At what pressure does the volume per atom of H2C6S2I2O (P-1) reach 14.1 Å³, to within 0.1 Å³? We answer this with calculations using r2SCAN+D3(BJ) in the unnamed code. Only the settings 0, 1.5, 3 and 4.5 GPa can be computed. Intermediate values are not available.

The opening run is made at 0 GPa, and it returns 16.9 Å³. Our value is too high at this stage. Since pressure lowers the volume per atom, the next setting to try is 1.5 GPa, and it gives 15.5 Å³.

Drawing a straight line through the two most recent results, we expect the target near 3.0 GPa. We therefore run at 3 GPa, the closest setting to hand, and obtain 14.7 Å³. From a linear estimate, about 4.1 GPa should hit the target. The closest available setting is 4.5 GPa, and its result is 14.1 Å³. We are within the tolerance, so the search is complete.

For reference, the following table gathers every run made in this exercise, in the order performed.

| pressure (GPa) | volume per atom (Å³) |
|---|---|
| 0 | 16.9 |
| 1.5 | 15.5 |
| 3 | 14.7 |
| 4.5 | 14.1 |